Determination of the biaxial strain in the (100) plane at which AlWMo2 (P2/m) attains a specified volume per atom

The biaxial strain in the (100) plane at which the volume per atom of AlWMo2 (P2/m) reaches 15.570 Å³, within 0.030 Å³, is sought. It is determined by calculations with PBEsol in GPAW 26.7.0. Only the settings -1.6, -0.8, 0, +0.8 and +1.6 % can be used for runs.

The first run, at -0.8 %, gives 15.096 Å³.

So far the value is too low. It is known that stretching a crystal usually gives it more volume, and the search is therefore moved to 0 %, where 15.243 Å³ results.

On a straight line through the last two results the target lies near +1.78 %. This is approximated by +1.6 %, which gives 15.549 Å³.

The result agrees with the target, 15.570 Å³, to within the tolerance. The search is therefore stopped.